The biaxial strain in the (100) plane is sought at which the mean nearest-neighbour distance of HfTi2NiSi4 (Pm) comes to 2.422 Å, to within 0.001 Å. Runs use PET-OMat-S with UPET 0.3.1. Calculations are available only at -0.75, 0, +0.75 and +1.5 %.

At 0 %, the starting point, the result is 2.425 Å.

The last result is too high. As stretching a crystal usually moves its atoms apart, the next candidate is −0.75 %, whose run gives 2.422 Å.

The result meets the target of 2.422 Å within the tolerance. The search is complete.